Finding a crystal with a wanted formation energy among crystals of four elements

This search goes through 10 crystals of four elements looking for a formation energy of -0.6735 eV/atom within 0.0900 eV/atom. The formation energy of each candidate comes from a separate PBE calculation in VASP. Each candidate's mean nearest-neighbour distance is known from previous calculations and is listed below.

```
candidate          mean nearest-neighbour distance (Å)
TiIr2WO8 (Pm)                                   1.9575
ZnHg3Te3Se (R3m)                                2.7315
Cu3AgRu2S6 (C2/m)                               2.2145
KTa2HO6 (R3)                                    1.8786
NbCr2CN2 (P3m1)                                 2.0735
Si4SnPbC4 (Imm2)                                2.0435
Zn3Cd2SnO6 (P3m1)                               2.0661
Sc2GaInN4 (Fmmm)                                2.2121
SrTi2PbO6 (P4mm)                                2.0280
ZrSiGe2O8 (Pmmm)                                1.8847
```

The search draws on a trend seen in earlier results for crystals of four elements: a larger mean nearest-neighbour distance mostly comes with a higher formation energy.

The first candidate is ZrSiGe2O8, and its formation energy comes out at -2.1901 eV/atom.

We need to go up, so we try Sc2GaInN4, whose mean nearest-neighbour distance of 2.2121 Å is larger. The calculation gives -0.8112 eV/atom.

From the last two results, a linear estimate gives a mean nearest-neighbour distance of about 2.2448 Å. Cu3AgRu2S6, at 2.2145 Å, is the closest remaining candidate, and the calculation gives -0.1032 eV/atom.

This is where the search stops. Judging by the results and the guiding rule, a matching crystal would have a mean nearest-neighbour distance somewhere between 2.2121 Å and 2.2145 Å. Among the candidates not yet tried, none lies there. The closest result so far is -0.8112 eV/atom, for Sc2GaInN4.